For Rb2CuSbCl6 (P-3m1), the pressure yielding a mean nearest-neighbour distance of 2.679 Å to within 0.005 Å is sought. PBEsol calculations with Quantum ESPRESSO are used for this purpose. Calculations were restricted to 0, 1.5, 3, 4.5 and 6 GPa.

A value of 2.756 Å results from the initial calculation at 0 GPa.

The current value was too high. Given that pressure usually brings the atoms closer together, a run at 1.5 GPa was carried out, and 2.726 Å was found.

From a straight line through the two most recent results, the target is expected at about 3.9 GPa. At 4.5 GPa, the nearest available setting, 2.679 Å is obtained.

The result falls within the tolerance, and the search was terminated at this point.